Using r2SCAN in the unnamed plane-wave code, we look for the shear strain ε_xz that brings the energy above the undeformed crystal of WC (P-6m2) to 8.8 meV/atom, allowing a tolerance of 0.8 meV/atom. It should be kept in mind that the calculations were restricted to +0.29, +0.57, +0.86, +1.14, +1.43, +1.71 and +2 %.

The search opens with a run at +0.57 %, which gives 1.3 meV/atom. The current value is too low, and the physics offers a clear guide here: the energy rises as the crystal is deformed further. Following this, the search turns to +1.14 %, where the value is 5.3 meV/atom. The last step went in the right direction but not far enough, so the next run goes further, to +1.43 %. It gives 8.4 meV/atom. The value falls within the tolerance, and the search stops here, having used three runs.

All runs mentioned in this section appear in the table below, listed chronologically.

```
strain (%)  energy above the undeformed crystal (meV/atom)
0.57                                                   1.3
1.14                                                   5.3
1.43                                                   8.4
```